# Searching crystals of four elements for a target minimum direct gap

To find a crystal with a minimum direct gap of 2.42 eV (tolerance 0.20 eV) among 13 crystals of four elements, we calculated candidates individually with SCAN+rVV10 in VASP 6.6.1. Earlier calculations provide the mean nearest-neighbour distance for every candidate, as given below.

```
candidate    structure  mean nearest-neighbour distance (Å)
CaSn2PbO6       P4/mmm                               2.1842
Ga4InSb4P          I-4                               2.5292
Mg2GeSnO6         C2/m                               1.9766
ScTaSn2O6        Fm-3m                               2.1601
LiIn3Sb2Te2      P-4m2                               2.7762
MgCd3Se2S2         R3m                               2.5495
Al2GaInN4         P3m1                               1.9267
SrCaSn2O6       P4/mmm                               2.1828
MgGaInSe4          R3m                               2.5209
Y2CN2O2          P-3m1                               1.7920
Ba2LuSbO6        Fm-3m                               2.1993
AlGaInP3          P3m1                               2.3842
AlGa2InAs4        Amm2                               2.4693
```

The choice of the next candidate was based on earlier results for crystals of four elements, in which a larger mean nearest-neighbour distance mostly accompanies a smaller minimum direct gap. We began with AlGaInP3, whose minimum direct gap comes out as 1.46 eV. The result falls short of the target. Moving to a smaller mean nearest-neighbour distance, we calculated CaSn2PbO6 (2.1842 Å) and obtained 2.45 eV. No other candidates were needed, because this crystal meets the target of 2.42 eV within the tolerance.